# Screening films with (11-20) faces for a target electron affinity

The question is which of 12 films with (11-20) faces has an electron affinity of 1.371 eV, within 0.100 eV. The electron affinity is calculated with HSEsol in VASP, one candidate after the other. Structure relaxation was done with PBE prior to the calculations listed here.

Earlier calculations provide the band gap for all candidates, as listed here.

```
candidate	crystal structure	film	band gap (eV)
ScInN2(11-20)	R-3m	6.6 Å	1.254
LaCuO2(11-20)	–	8 Å, La at the surface	3.562
CsNaF2(11-20)	R-3m	5.7 Å	5.599
MgZnO2(11-20)	R3m	4.9 Å	3.552
CdS(11-20)	NiAs type	15.3 Å	1.877
NaYbS2(11-20)	R-3m	5.9 Å	2.741
GaInSb2(11-20)	R3m	4.5 Å	1.592
Al2SbAs(11-20)	P3m1	8.4 Å	1.930
In3SbAsP(11-20)	P3m1	6.6 Å	1.033
AlIn2As2P(11-20)	P3m1	8.4 Å	1.857
ZnCdTe2(11-20)	P3m1	9.0 Å	2.452
InCuO2(11-20)	P6_3/mmc	8.4 Å	1.427
```

The search relies on a rule for films with (11-20) faces. From earlier results, those with a larger band gap mostly show a smaller electron affinity.

We start with NaYbS2(11-20). It gives 2.504 eV.

The result is above the target. Next is LaCuO2(11-20), whose band gap is larger, at 3.562 eV. It gives 1.362 eV.

This is the one that was looked for. The search stops after two runs.